## Matching a target density in Mg5Hg3SeS7 (P3m1) by varying the biaxial strain in the (0001) plane

The task is set for Mg5Hg3SeS7 (P3m1). At which biaxial strain in the (0001) plane does its density come to 4.474 g/cm³, within 0.009 g/cm³? Calculations with PBEsol in VASP 6.6.1 are used to answer this. No settings other than -2, -1, 0, +1 and +2 % can be used for the runs.

At 0 %, a first value of 4.431 g/cm³ is obtained. -2 % is chosen next. The reason is that the current value is too low and stretching a crystal usually lowers its density. The run at -2 % gives 4.524 g/cm³. A straight line through the last two runs reaches the target at about -0.9 %. The nearest available setting is -1 %. It gives 4.476 g/cm³. This lies within the tolerance of the target. The search is finished after three runs.

A summary of every run is given in the following table, in the order of calculation.

| strain (%) | density (g/cm³) |
|---|---|
| 0 | 4.431 |
| -2 | 4.524 |
| -1 | 4.476 |